### The ionisation energy of films that contain tin and a search for a chosen value

My aim was to find a crystal among 9 films that contain tin with an ionisation energy of 8.58 eV, allowing a deviation of 0.10 eV. Each candidate was calculated separately with LDA in PySCF 2.15.1. Before these calculations, I had relaxed the crystal structures with PBE. For each candidate, the band gap is known from earlier calculations, as shown in the following table.

| candidate | crystal structure | film | band gap (eV) |
|---|---|---|---|
| SnSeS(110) | Imma | 13.5 Å | 0.3 |
| Ge2SnTe2S(010) | Cm | 8.4 Å | 0.8 |
| SnO2(100) | rutile | 12.1 Å | 1.1 |
| CdSnTe2(11-20) | R-3m | 8.9 Å | 0.3 |
| GeSn2Pb(11-20) | P3m1 | 4.6 Å | 0.3 |
| SnPb2Se2S(11-20) | P3m1 | 4.3 Å | 1.3 |
| SnC(11-20) | P3m1 | 3.6 Å | 0.4 |
| Ge2SnTe3(010) | Cm | 8.6 Å | 0.7 |
| GeSnO4(100) | Cmmm | 6.5 Å | 0.9 |

I chose the next candidate based on earlier results for films that contain tin, where a larger band gap usually comes with a higher ionisation energy.

The first candidate I calculated was GeSn2Pb(11-20), and its ionisation energy came out as 4.76 eV. The value was too low. I therefore picked SnO2(100), with a larger band gap of 1.1 eV, and got 8.51 eV. I reached the target with SnO2(100) at 8.51 eV, after two runs.